The question for La2CuRuSb4 (P-4m2) is at which biaxial strain in the (100) plane its strain normal to the plane reaches 0.50 %, within 0.09 %. We answer it with MACE-MPA-0 calculations in MACE. The settings available for runs are -1, -0.5, +0.5 and +1 %, and only those.

The first run, at +0.5 %, gives −0.46 %. So far the result is too low. We know that a crystal that is stretched in a plane usually gets thinner across it, so that points to −0.5 % as the next setting. It gives 0.47 %. That is inside the tolerance, so the search stops here after two runs.